This search concerns 10 crystals of space group P3m1, of which one with a band gap within 0.07 eV of 1.84 eV is to be found. Each candidate is evaluated separately in Quantum ESPRESSO with PBE+D2. The crystal structures used here had previously been relaxed with PBE. The mean atomic mass is known for all candidates, as shown in the table.

```
candidate     mean atomic mass (u)
MgCdS2                       50.21
Si4SnC5                      29.11
AlInAsP                      61.92
SiC                          20.05
Al4Sb3As                     68.52
AlCoNi                       48.20
NaCuCl2                      39.36
MnZnSeS                      57.84
Ni2Pd2Te2SeS                 87.06
NiPdTeSe                     92.92
```

For crystals of space group P3m1, earlier results indicate that the band gap is mostly smaller where the mean atomic mass is higher. The candidates are chosen on this basis.

The search begins with AlCoNi, giving 0.00 eV. Being below the target, the result points to a lower mean atomic mass. For SiC (mean atomic mass 20.05 u), the calculation gave 1.82 eV. The target of 1.84 eV is thereby met within the tolerance, and this crystal is identified as the one sought.